A target density among crystals that contain sodium

Here there are 12 crystals that contain sodium, and the goal is the one whose density comes to 2.26 g/cm³, within 0.10 g/cm³. Each candidate is calculated separately with PBEsol, using GPAW 26.7.0. We already know the mean atomic mass of all the candidates:

| candidate | structure | mean atomic mass (u) |
|---|---|---|
| Na5LiS6 | Amm2 | 26.19 |
| Na2SO4 | Cmcm | 20.29 |
| Na6ZnGa2 | C2/m | 38.09 |
| CsKNa2 | P4/mmm | 54.50 |
| Na3Bi2 | C2/c | 97.39 |
| Na3AlSiSe | Ima2 | 33.83 |
| NaLiY2Se4 | Cm | 65.45 |
| Na6CS | P-6m2 | 22.75 |
| CsNaGeCl6 | F-43m | 49.03 |
| BaNaVF6 | P312 | 36.14 |
| NaLi2Sb | Heusler | 39.66 |
| NaGa2CdPd | P4/nmm | 76.25 |

We lean on earlier results for crystals that contain sodium here, which show that those with a higher mean atomic mass mostly also have a higher density.

The first candidate is CsNaGeCl6, with a density of 2.78 g/cm³. The result is too high, so a crystal with a lower mean atomic mass comes next: NaLi2Sb, with a mean atomic mass of 39.66 u. It gives 3.39 g/cm³. For NaLi2Sb the rule of thumb fails, and the result drifts away from the target. So the mean atomic mass isn't everything, and we carry on. We're above the target, so we pick Na6CS, whose mean atomic mass of 22.75 u is lower. That gives 1.79 g/cm³. Drawing a straight line through the last two points, the target should sit near a mean atomic mass of 27.72 u. The closest remaining candidate is Na5LiS6, at 26.19 u, which gives 2.07 g/cm³. The value is too low. The next choice is therefore Na3AlSiSe, which has a higher mean atomic mass of 33.83 u, and its result is 2.29 g/cm³. With that result, close to 2.26 g/cm³, this crystal is the one the search was looking for.